The search covers 12 crystals that contain aluminium, with the aim of finding a band gap of 3.0 eV (tolerance 0.1 eV). Candidates were calculated one after another with PBE+rVV10L in VASP 6.6.1. The calculations used crystal structures that had been relaxed with PBE. The following table lists the known mean atomic mass of each candidate.

```
candidate                 mean atomic mass (u)
YAlO3 (cubic perovskite)                    33
AlGaInAs3 (Imm2)                            73
Al4AsP3 (I2_12_12_1)                        34
ScAlO3 (R32)                                24
CaLaAlO4 (I4mm)                             39
AlGaO3 (Cm)                                 29
AlGaIn4As6 (C222)                           84
MgAl (R-3m)                                 26
Al4Ir3 (C2/m)                               98
MgAlInO4 (R3m)                              33
Al2GaInAsP3 (Cm)                            51
AlGaIn5N7 (R3m)                             55
```

Among crystals that contain aluminium, a higher mean atomic mass has mostly gone with a smaller band gap in earlier results, and the selection was made accordingly.

For AlGaInAs3, the first candidate, the calculated band gap is 0.2 eV.

This is below the target, so a crystal with a lower mean atomic mass was chosen next: AlGaO3, whose mean atomic mass is 29 u. It gives 3.0 eV.

AlGaO3 meets the target with 3.0 eV, after two runs.